Tuning the maximum zone-centre phonon frequency without LO shift of ZrTaSi2 (R-3m) by biaxial strain in the (0001) plane

Question: at which biaxial strain in the (0001) plane does the maximum zone-centre phonon frequency without LO shift of ZrTaSi2 (R-3m) come to 359.8 cm⁻¹, within 1.0 cm⁻¹? I answer it with MACE-MPA-0 calculations in MACE 0.3.16. Only -2, -1, 0, +1 and +2 % can be computed, so I stay with those.

The first run, at +2 %, gives 333.0 cm⁻¹. I started at one end of the available settings and the value was too low. Every remaining setting lies on one side. With 0 % the value is 346.6 cm⁻¹.

Drawing a straight line through the last two results, I expect the target at about -1.9 %. At -2 %, the nearest setting, the result is 359.4 cm⁻¹. This is close enough to 359.8 cm⁻¹. The search ends after three runs.